We want the electron affinity of ZrHfSiGeTe8 (single layer) to come to 3.748 eV, within 0.006 eV, and ask which strain along a shortest lattice vector under uniaxial stress achieves this. The answer comes from HSE06@PBE calculations in GPAW. We did not relax the structures with the same method: that step had already been done with PBE. Only the settings -1, 0, +1 and +2 % are open to calculation, and no values in between can be tried.

At 0 %, the starting point, the result is 3.657 eV.
We are below the target, and one run cannot show the way. A second run, at +1 %, gives 3.702 eV.
By a straight-line estimate from the two latest runs, we need about +2.0 %. The closest setting is +2 %, which gives 3.751 eV.
This meets the tolerance, and no further runs are needed.